### Search among crystals that contain tantalum for a target shear modulus

The aim is to find, among 13 crystals that contain tantalum, a crystal whose shear modulus is 68.4 GPa within 5.0 GPa. Each candidate is calculated in turn with PET-OMat-S in UPET. The formation energy of each candidate is known from earlier calculations. The values are listed below.

| candidate | formation energy (eV/atom) |
|---|---|
| TaNbAgMo3 (Cmm2) | 0.12 |
| Ta2Co3Ru3 (Pmmm) | -0.20 |
| TaW (Cmmm) | -0.06 |
| Ta2NbP3 (P-6) | -0.35 |
| TiTaNbC3 (I4mm) | -0.72 |
| Ta6PdPt (P4/mmm) | -0.20 |
| Ta2CrMoP4 (Pm) | -0.64 |
| TaNb2C3 (P2/m) | -0.56 |
| Ta2NbMoC3 (Pm) | -0.44 |
| TaGa3 (I4/mmm) | -0.16 |
| TaVCN (P-6) | -0.58 |
| Ta3NiC4 (Immm) | -0.18 |
| Ta2AlCu (Pmmm) | -0.07 |

Earlier results are available for crystals that contain tantalum. They show that the shear modulus mostly falls as the formation energy rises, so a higher formation energy points to a lower shear modulus. This guides the selection. Candidate 1 is TaNbAgMo3. Its shear modulus is 36.8 GPa. Too low a result calls for a lower formation energy. The candidate TaW, at -0.06 eV/atom, gives 71.0 GPa. This crystal is the one that was sought. Its value matches the target of 68.4 GPa within the tolerance.